### Locating the biaxial strain in the (001) plane that sets the band gap of LiYO2 (P2_1/c)

The question was at which biaxial strain in the (001) plane the band gap of LiYO2 (P2_1/c) comes to 4.277 eV, within 0.010 eV. We answered it with PBE calculations in Quantum ESPRESSO. No setting other than -2.4, -1.2, 0, +1.2 and +2.4 % is accessible to the calculations.

We started at +1.2 % and obtained 4.155 eV.
The result fell short of the target. A second run at +2.4 % was needed to see which way to move, and it gave 4.088 eV.
A linear estimate from the last two runs places the target near -1.0 %. We used the nearest available setting, -1.2 %, and obtained 4.274 eV.
This lies within the tolerance of the target value. No further runs are needed.